Which of the crystals that contain oxygen has the mean nearest-neighbour distance we need

Which of these 15 crystals that contain oxygen has a mean nearest-neighbour distance of 1.628 Å, to within 0.020 Å? We work through them one at a time with r2SCAN in VASP. The candidates and their known mean atomic mass are listed in the table below.

| candidate | structure | mean atomic mass (u) |
|---|---|---|
| Ag5HgSbO6 | P-31c | 74 |
| WS2O | P4/mmm | 66 |
| BaPdS2O | Cmcm | 65 |
| BaZr2PbO6 | P4mm | 62 |
| NaFeSb2O6 | R3 | 42 |
| Si3GeO8 | P-4m2 | 24 |
| GaInO3 | P6_3/mmc | 47 |
| SiGeO4 | Fmmm | 27 |
| Sc2O3 | Pbcn | 28 |
| Lu2TaNbO8 | Immm | 63 |
| Zr2SnPbO6 | Pmm2 | 60 |
| W2MoTeO12 | P1 | 49 |
| MgSn3O4 | Amm2 | 56 |
| K2WSnO6 | Fm-3m | 48 |
| Bi2O3 | P2_1/c | 93 |

For crystals that contain oxygen, earlier results show a mean nearest-neighbour distance that is mostly larger where the mean atomic mass is higher. We let this guide which candidate to try. Our first calculation is for BaPdS2O: 2.284 Å. The result is above the target. We move to a lower mean atomic mass and pick Si3GeO8 (24 u), which gives 1.612 Å. That meets the target of 1.628 Å within the tolerance, and the search stops here.